This study searches 8 crystals of space group P4/nmm for a maximum atomic spin moment of 3.660 μB within 0.100 μB. Each candidate is evaluated in turn with LDA as implemented in CP2K.

For each candidate, the volume per atom is already available from earlier calculations and is reported below.

| candidate | volume per atom (Å³) |
|---|---|
| RbMnSb | 29.1 |
| CaMnPb | 23.9 |
| RbMnP | 25.2 |
| CaMnSn | 23.1 |
| CoS | 14.6 |
| RbMnBi | 31.2 |
| FeTe | 20.7 |
| CaMnZn | 19.5 |

Earlier results for crystals of space group P4/nmm indicate that those with a larger volume per atom mostly also have a larger maximum atomic spin moment, and this trend guides the choice of candidates.

1. We begin with RbMnP, for which the maximum atomic spin moment is 1.839 μB.
2. Since the result lies below the target, the next candidate should have a larger volume per atom. The choice is RbMnBi (31.2 Å³), giving 4.476 μB.
3. The last two results, joined by a straight line, point to a volume per atom of about 29.3 Å³. Among the candidates left, RbMnSb is nearest, with 29.1 Å³, and gives 4.262 μB.

On the basis of the results obtained and the rule guiding the search, the sought crystal is expected to have a volume per atom between 25.2 Å³ and 29.1 Å³. None of the remaining untested candidates falls within this interval, and the search therefore ends without a match after three runs. The closest result was obtained for RbMnSb, at 4.262 μB.